# Controlling the electron affinity of SiC (wurtzite) by thickness of a hydrogen-capped film with (10-10) faces

Calculations with r2SCAN in VASP 6.6.1 serve to find the thickness of a hydrogen-capped film with (10-10) faces that brings the electron affinity of SiC (wurtzite) to 2.016 eV, to within 0.040 eV. Calculations are available only at 5.3, 8, 10.7 and 13.3 Å, so the answer must be chosen from these settings.

The first run, at 13.3 Å, gives 2.111 eV. The value from the first run, made at a limiting setting, exceeds the target. The search therefore continues on the only side left, where 8 Å gives 1.784 eV.

Since the runs at 8 Å and 13.3 Å bracket the target, 10.7 Å is tried next and gives 1.991 eV. This agrees with the target of 2.016 eV within the tolerance, so the search ends after three runs.